Which of 8 crystals of space group P3m1 has a density of 4.3 g/cm³, within 0.1 g/cm³? The density is calculated for one candidate at a time, with PBE+SOC in the unnamed plane-wave code. The mean atomic mass is already available for each candidate. It is shown in the table.

| candidate | mean atomic mass (u) |
|---|---|
| CdHgTeSe | 129.89 |
| Cd2SeS | 83.96 |
| GeSn3C2 | 75.46 |
| NaCuCl2 | 39.36 |
| Si3GeC2 | 30.15 |
| Zn2SeS | 60.45 |
| Al2GaSb3 | 81.49 |
| GePb3C2 | 119.71 |

Among crystals of space group P3m1, a higher mean atomic mass mostly goes with a higher density, according to earlier results. The search made use of this.

The first candidate is NaCuCl2. Its density is 2.7 g/cm³.

This lies below the target. A higher mean atomic mass is needed. GeSn3C2 has 75.46 u and gives 6.1 g/cm³.

A straight line through the two latest results points to a mean atomic mass near 56.35 u. Zn2SeS has a mean atomic mass of 60.45 u, the closest among those left. The result is 4.6 g/cm³.

Of the values computed in three runs, the one for Zn2SeS (4.6 g/cm³) came closest. By those results and the search rule, the wanted crystal should have a mean atomic mass between 39.36 u and 60.45 u. No untried candidate falls there, so the search ends without a result.